PBE calculations in CP2K are used to find the pressure at which NaLi2F3 (Immm) has a volume per atom of 9.722 Å³, to within 0.040 Å³. Calculations can be done at 0, 1.5, 3, 4.5 and 6 GPa only.

Initial setting 1.5 GPa gives 9.945 Å³. The last result is too high, and pressure lowers the volume per atom. The next run therefore uses 4.5 GPa and gives 9.510 Å³.

A straight line through the last two runs reaches the target at about 3.0 GPa. Nearest available setting: 3 GPa, giving 9.716 Å³. That lies close enough to the target of 9.722 Å³, and the search stops here after three runs.